Films that contain calcium: selection by ionisation energy

The aim is to find, among 10 films that contain calcium, one with an ionisation energy of 6.09 eV within 0.20 eV. Candidates are calculated one at a time with HSE06@PBE in GPAW 26.7.0. Before these calculations, the structures were relaxed with r2SCAN, which is not the method used here.

The table below lists the band gap for each candidate, taken from earlier calculations.

| candidate | crystal structure | film | band gap (eV) |
|---|---|---|---|
| CaH2(010) | Pnma | 3.5 Å | 4.9 |
| CaZnBiF(100) | P4/nmm | 8.4 Å | 0.6 |
| CaLiN(010) | Pnma | 3.6 Å | 1.1 |
| CaLi2SiO4(100) | I-42m | 7.6 Å | 5.4 |
| Ca2ZnN2(100) | I4/mmm | 3.6 Å | 1.3 |
| Ca2BrN(11-20) | R-3m | 7.3 Å | 2.1 |
| CaLaAlO4(100) | I4mm | 9.3 Å | 4.2 |
| CaBe2As2(11-20) | P-3m1 | 5.8 Å | 1.4 |
| CaC2(110) | I4/mmm | 10.8 Å | 2.8 |
| CaBrCl(110) | P2/m | 14.2 Å | 5.9 |

For films that contain calcium, previous results indicate that the ionisation energy is mostly higher where the band gap is larger. Candidates are chosen accordingly.

The first candidate is Ca2BrN(11-20), whose ionisation energy comes out as 3.76 eV. This is too low, so a crystal with a larger band gap is taken next: CaLaAlO4(100), whose band gap is 4.2 eV. It gives 5.56 eV. A linear estimate places the target at a band gap of about 4.8 eV. Among the remaining candidates, CaH2(010) is nearest with 4.9 eV, and its result is 6.18 eV. This lies within the tolerance of the target, and the crystal is the one looked for. The search ends after three runs.